Target: volume per atom of 28.880 Å³ for GeSn (R3m), within 0.060 Å³. Setting to vary: biaxial strain in the (0001) plane. Calculations with MACE-MPA-0 in MACE. The available settings are -1.6, -0.8, 0, +0.8 and +1.6 %. Nothing in between can be run.

At -1.6 % the value is 28.628 Å³.
Value too low at this point. Stretching a crystal usually gives it more volume, so we try 0 % next. The run gives 29.206 Å³.
By a straight line through the last two points, the target lies at about -0.90 %. The run at -0.8 %, the closest setting available, gives 28.916 Å³.
The result is within the tolerance. The search is finished after three runs.